The question is which pressure brings the volume per atom of Ti3Al2Mo3C4 (P3m1) to 12.51 Å³ within 0.03 Å³. I calculate this with PET-OMat-S in UPET. Runs were possible only at 0, 2.5, 5, 7.5 and 10 GPa, so the answer is limited to these settings.

The first run, at 5 GPa, gives 12.20 Å³.

So far the result is too low, and pressure lowers the volume per atom. I therefore tried 2.5 GPa next and got 12.35 Å³.

A linear estimate gives about -0.2 GPa. The nearest setting to that is 0 GPa, where the result is 12.52 Å³.

It meets the target of 12.51 Å³ within the tolerance, so I made no further runs.